# Adjusting the share of Se replaced by S to set the mean nearest-neighbour distance of InSbTe2Se (single layer)

We want to find the share of Se replaced by S at which InSbTe2Se (single layer) has a mean nearest-neighbour distance of 2.882 Å, give or take 0.002 Å. The runs use PBEsol in VASP 6.6.1. Only the settings 0, 33.3, 66.7 and 100 % can be computed, and the search is restricted to these values.

We start at 100 % and obtain 2.831 Å.

Since the first run, at the very edge of the range, fell short of the target, the search could only move one way. The run at 33.3 % followed and returned 2.846 Å.

We moved in the right direction, but not far enough. The next run is at 0 %, further on, and gives 2.881 Å.

The result lies within the tolerance, which completes the search after three runs.

For reference, every run is collected in the following table in the order it was carried out.

```
share replaced (%)  mean nearest-neighbour distance (Å)
100                                               2.831
33.3                                              2.846
0                                                 2.881
```